Candidates among crystals that contain gallium for a specified formation energy

Question: which of 14 crystals that contain gallium reaches a formation energy of -0.8656 eV/atom, within 0.0600 eV/atom? I compute candidates one by one using PBEsol in VASP. For each candidate, the mean nearest-neighbour distance is already known from earlier calculations:

```json
[
  {"candidate": "Lu4ScAl2GaO12", "structure": "R3", "mean nearest-neighbour distance (Å)": 1.995},
  {"candidate": "Zr6Ga2Co", "structure": "P-62m", "mean nearest-neighbour distance (Å)": 2.732},
  {"candidate": "Ga2AuBi3", "structure": "P6/mmm", "mean nearest-neighbour distance (Å)": 2.907},
  {"candidate": "GaIrRe6", "structure": "P4/nmm", "mean nearest-neighbour distance (Å)": 2.671},
  {"candidate": "Al3Ga2B3N8", "structure": "Pm", "mean nearest-neighbour distance (Å)": 1.702},
  {"candidate": "GaBP2", "structure": "P3m1", "mean nearest-neighbour distance (Å)": 2.074},
  {"candidate": "AlGaIn8As10", "structure": "Pm", "mean nearest-neighbour distance (Å)": 2.581},
  {"candidate": "ScGaP2", "structure": "P3m1", "mean nearest-neighbour distance (Å)": 2.423},
  {"candidate": "ScGaBN3", "structure": "Cm", "mean nearest-neighbour distance (Å)": 1.731},
  {"candidate": "GaIn5Sb5As", "structure": "Cm", "mean nearest-neighbour distance (Å)": 2.720},
  {"candidate": "ScGaCuC2", "structure": "P-4m2", "mean nearest-neighbour distance (Å)": 2.194},
  {"candidate": "Ga4Te2SeS", "structure": "Cm", "mean nearest-neighbour distance (Å)": 2.542},
  {"candidate": "LiGaGe", "structure": "P6_3mc", "mean nearest-neighbour distance (Å)": 2.591},
  {"candidate": "Sc2Al2GaN5", "structure": "R3m", "mean nearest-neighbour distance (Å)": 1.945}
]
```

Guide for the choice: in earlier results for crystals that contain gallium, crystals with a larger mean nearest-neighbour distance have mostly had a higher formation energy.

The first candidate is ScGaP2, and its formation energy comes out as -0.6058 eV/atom. That is too high, so I turn to a crystal with a smaller mean nearest-neighbour distance: ScGaCuC2, at 2.194 Å. It gives 0.6007 eV/atom. Against the rule of thumb, ScGaCuC2 moved the value away from the target. The mean nearest-neighbour distance does not decide everything. Since the result is too high, Al3Ga2B3N8 comes next. Its mean nearest-neighbour distance of 1.702 Å is smaller. The calculation gives -0.9970 eV/atom. A linear estimate places the target at about 1.742 Å in mean nearest-neighbour distance. Among the remaining crystals, ScGaBN3 (1.731 Å) is nearest. Its result is -0.9040 eV/atom. The result is close enough to -0.8656 eV/atom. I take this crystal as the answer.